Among 13 films that contain nickel, the search looks for one whose density of states near the Fermi level comes to 0.976 states/eV per atom, give or take 0.040 states/eV per atom, calculating candidates one by one with PBEsol in the unnamed code. For every candidate, the mean nearest-neighbour distance is known from previous calculations, as the following table shows.

| candidate | crystal structure | film | mean nearest-neighbour distance (Å) |
|---|---|---|---|
| Ni3Si(311) | Cu3Au type | 6.3 Å | 2.264 |
| FeCoNi(010) | Imm2 | 7.0 Å | 2.426 |
| YNi2B2C(100) | I4/mmm | 5.3 Å | 1.819 |
| Ni2Cu7(10-10) | P-31m | 3.7 Å | 2.384 |
| Ni2Pd3PtSi3(010) | Amm2 | 21.1 Å | 2.344 |
| Fe5Co2Ni3(110) | P2/m | 4.3 Å | 2.385 |
| Ni2AsP(11-20) | P-6m2 | 8.7 Å | 2.255 |
| Ni5Pd(100) | C2/m | 3.8 Å | 2.358 |
| Ni2SbAs(11-20) | P-6m2 | 11.3 Å | 2.408 |
| In2CoNi(110) | P4/mmm | 4.4 Å | 2.633 |
| Fe5Co4Ni(110) | P4/mmm | 4.0 Å | 2.336 |
| Ni3PtSi4(001) | – | 11 Å, Pt at the surface | 2.278 |
| Ni6Ge2P(10-10) | P-62m | 15.9 Å | 2.269 |

For films that contain nickel, previous calculations show that those with a larger mean nearest-neighbour distance usually also have a higher density of states near the Fermi level, and the search makes use of this trend.

For YNi2B2C(100), the first crystal tried, the result is 0.506 states/eV per atom. The result falls short, which calls for a crystal with a larger mean nearest-neighbour distance. The choice falls on Ni2AsP(11-20), at 2.255 Å, and the calculation gives 0.556 states/eV per atom. Being too low, the result points towards a larger mean nearest-neighbour distance, so FeCoNi(010) is tried next. Its mean nearest-neighbour distance is 2.426 Å, and it yields 1.185 states/eV per atom. Joining the last two results with a straight line points to a mean nearest-neighbour distance of about 2.369 Å. Among those still untried, Ni5Pd(100) (2.358 Å) is nearest, and its result is 1.769 states/eV per atom. The result for Ni5Pd(100) does not follow the rule of thumb and ends up further from the target. Clearly the mean nearest-neighbour distance is not everything, and the search proceeds. Since the value is above the target, the search moves to a crystal with a smaller mean nearest-neighbour distance, namely Ni3Si(311) (2.264 Å), which gives 0.949 states/eV per atom. Ni3Si(311) delivers 0.949 states/eV per atom, within range of 0.976 states/eV per atom, which brings the search to an end.